In this exercise, the biaxial strain in the (0001) plane is varied until the minimum direct gap of Nb2PbO6 (R3) equals 4.556 eV within 0.005 eV. The values are calculated with HSE06@PBE using GPAW. Before these calculations, the structures were relaxed with a different method, PBE. Calculations are available only at the following settings: -1, -0.5, 0, +0.5 and +1 %.

A first calculation at 0 % gives a value of 4.603 eV. This is too high. With a single run the direction is not yet known, so a second run is made at -1 %. It gives 4.660 eV. Drawing a straight line through the two most recent points, we expect the target at roughly +0.82 %. The closest setting we can use is +1 %. It gives 4.553 eV. The result is within the tolerance, so the target of 4.556 eV is met and no further runs are needed.